I used MACE-MPA-0 in MACE 0.3.16 to find which of 12 crystals of space group P3m1 reaches a Young's modulus of 72.89 GPa. The tolerance was 10.00 GPa, and each run covered one candidate. Here is the mean nearest-neighbour distance of each candidate, taken from earlier calculations.

\begin{tabular}{lr}
\hline
candidate & mean nearest-neighbour distance (Å) \\
\hline
GaIn3As4 & 2.611 \\
W3MoB8 & 1.942 \\
TiRuMo2N4 & 2.130 \\
ZrTiNbN3 & 2.193 \\
AlCuPt & 2.545 \\
CuRu & 2.610 \\
AlCuIr & 2.532 \\
SrMgCuP2 & 2.629 \\
InAuPdSn & 2.783 \\
InCoNi2Sb & 2.494 \\
Al3NiCuRu & 2.533 \\
AlIn5As2P4 & 2.550 \\
\hline
\end{tabular}

Earlier results tell us something about crystals of space group P3m1. When the mean nearest-neighbour distance is larger, the Young's modulus is mostly lower. I relied on that.

1. I started with AlCuPt, which gives 130.95 GPa.
2. That is too high. So the next candidate has a larger mean nearest-neighbour distance: SrMgCuP2, at 2.629 Å. It gives 81.72 GPa.

That settles it, after two runs in total.